## Setting the mean nearest-neighbour distance of GeSiC2 (P3m1) by biaxial strain in the (0001) plane

Which biaxial strain in the (0001) plane gives GeSiC2 (P3m1) a mean nearest-neighbour distance of 1.922 Å? A deviation of up to 0.002 Å is accepted. The mean nearest-neighbour distance is calculated with LDA in SIESTA. The available settings are -1, 0, +1 and +2 %. No others can be computed.

A first calculation at 0 % gives 1.908 Å. The result is too low, and stretching a crystal usually moves its atoms apart. So +2 % is the next setting. It yields 1.925 Å. The target lies between the results at 0 % and +2 %. So we try +1 %, between them. It gives 1.917 Å. No available setting works. The results for +1 % and +2 % straddle the target of 1.922 Å, yet neither is within the tolerance. We report +2 %, which gives 1.925 Å. A linear estimate places the target at about +1.6 %.